Target volume per atom for CoNi2Cu3Sn2 (Pm): search over strain along [100] under uniaxial stress

Calculations with LDA in SIESTA are used to determine the strain along [100] under uniaxial stress at which the volume per atom of CoNi2Cu3Sn2 (Pm) equals 12.770 Å³, within 0.010 Å³. Calculations are available only at the following settings: -3, -1.5, 0, +1.5 and +3 %.

The first run, at +1.5 %, gives 12.701 Å³. It is known that stretching a crystal usually gives it more volume. As the value was too low, the search moved to +3 %, and the result was 12.764 Å³. The result agrees with the target of 12.770 Å³ within the tolerance, so no further runs were made.